We seek a crystal among 12 crystals of three elements with an effective hole mass of 0.78 mₑ, within 0.02 mₑ. The effective hole mass is computed for one candidate at a time. The calculations use TASK in GPAW. The geometry of each crystal was first relaxed with HSE06. From earlier calculations we have the following minimum direct gaps.

| candidate | minimum direct gap (eV) |
|---|---|
| ScCuSe2 (R-3m) | 2.11 |
| Ca2SnO4 (I4/mmm) | 5.34 |
| YInS2 (R3m) | 2.90 |
| Sr3PbO4 (Pm-3m) | 2.47 |
| BaZrN2 (P4/nmm) | 1.91 |
| GaCuTe2 (I-42d) | 1.08 |
| AlAgS2 (P3m1) | 3.20 |
| ScCuS2 (R-3m) | 2.46 |
| AlCuSe2 (I-42d) | 2.24 |
| ScInS2 (R3m) | 2.16 |
| LiAsSe2 (R3m) | 1.74 |
| SnPb5Te6 (C2/m) | 1.28 |

The choice rests on earlier results for crystals of three elements. There, a larger minimum direct gap mostly comes with a larger effective hole mass.

We start with Sr3PbO4. The result is 0.21 mₑ.

The value falls short of the target. We pick a larger minimum direct gap. Ca2SnO4 has 5.34 eV and yields 1.30 mₑ.

The result lies above the target. So we move to a smaller minimum direct gap. AlAgS2, with 3.20 eV, gives 0.76 mₑ.

That is the crystal we wanted. The search took three runs.